# Target elastic constant C44 search across crystals of two elements

Goal: find which of 13 crystals of two elements has an elastic constant C44 of 40.59 GPa, within 5.00 GPa. We calculate the elastic constant C44 one candidate at a time with MACE-MPA-0 in MACE 0.3.16. Earlier calculations give the volume per atom for each candidate, listed in the table below.

| candidate | volume per atom (Å³) |
|---|---|
| GaSb (wurtzite) | 29.7 |
| NiRh2 (I4/mmm) | 13.3 |
| Al3In (Cu3Au type) | 18.8 |
| Ta2Te5 (I4/mmm) | 50.6 |
| NbW4 (R-3m) | 16.4 |
| CdPt3 (Cu3Au type) | 16.5 |
| GaFe3 (Cu3Au type) | 12.3 |
| WO3 (P6/mmm) | 15.7 |
| SiGe (R-3m) | 21.7 |
| AlP (Pa-3) | 19.3 |
| AlP (zinc blende) | 20.7 |
| CoPt (WC type) | 13.7 |
| V13Co3 (P4/mmm) | 12.8 |

Within crystals of two elements, earlier results show that a larger volume per atom mostly means a lower elastic constant C44. The search relies on this rule for these crystals only. V13Co3 goes first, with an elastic constant C44 of 60.86 GPa. The result lies above the target. Next is CdPt3, whose volume per atom is larger (16.5 Å³), and it yields 77.83 GPa. CdPt3 breaks the expected trend and moves the value away from the target. We note that the volume per atom is not everything and continue. We need a lower value and turn to AlP (zinc blende), with a larger volume per atom of 20.7 Å³. It returns 62.96 GPa. From the last two results, a straight line places the target at a volume per atom of about 27.0 Å³. GaSb, with 29.7 Å³, lies closest and yields 23.15 GPa. The linear estimate from the last two results points to a volume per atom near 25.8 Å³. The closest remaining candidate is SiGe, at 21.7 Å³. Result: 41.06 GPa. This crystal fits 40.59 GPa, so the search closes after five runs.